Crystals that contain scandium: selection by effective electron mass

The search covers 12 crystals that contain scandium, with the goal of an effective electron mass of 0.65 mₑ to within 0.03 mₑ. Candidates are calculated one by one with rev-vdW-DF2 as implemented in VASP 6.6.1.

Values of the band gap for the candidates are known from earlier calculations and are collected below.

| candidate | structure | band gap (eV) |
|---|---|---|
| ScTaPb2O6 | Pmm2 | 2.555 |
| ScB5N6 | P-62m | 2.349 |
| ScGeBi3S7 | P3m1 | 0.893 |
| ScBN2 | Pmma | 0.307 |
| LaScO3 | P2/m | 2.784 |
| Sc2BiIO4 | P4/mmm | 2.108 |
| Sc2Ge2S5 | P-3m1 | 0.944 |
| Sc2Ge2O5 | P-3m1 | 1.008 |
| Sc2Ge2Se5 | P-3m1 | 0.777 |
| Sc2BiBrO4 | P4/mmm | 2.233 |
| ScGe2SbS5 | P3m1 | 0.773 |
| ScGeBiTe4 | R3m | 0.660 |

In earlier results for crystals that contain scandium, those with a larger band gap mostly had a larger effective electron mass. The search relies on this trend when choosing candidates.

For the first candidate, Sc2Ge2Se5, the calculated effective electron mass is 0.24 mₑ. The value falls short of the target. The next choice is Sc2BiIO4, which has a larger band gap of 2.108 eV, and the calculation gives 0.87 mₑ. Because the last result is too high, the search moves to a crystal with a smaller band gap, namely Sc2Ge2O5 (1.008 eV). The result is 0.63 mₑ. That result is within the tolerance, so this is the crystal that was sought.